The aim is an electron affinity of 4.33 eV for MoS2 (single layer), within 0.01 eV, by changing the strain along the line at right angles to a shortest lattice vector under uniaxial stress. Each setting was calculated with PBE, using Quantum ESPRESSO. Since the calculations can only be done at 0, +0.5, +1 and +1.5 %, the question really comes down to which of these settings gets closest.

The first run, at +1.5 %, gives 4.36 eV.
Starting at an extreme setting has a useful consequence here: the value was too high, so every remaining candidate lies on the same side. The next run used +0.5 % and returned 4.30 eV.
Drawing a straight line through the last two results puts the target at roughly +1.00 %. The closest setting I could use is +1 %, and it gives 4.33 eV.
That is within the tolerance, so the search stops here.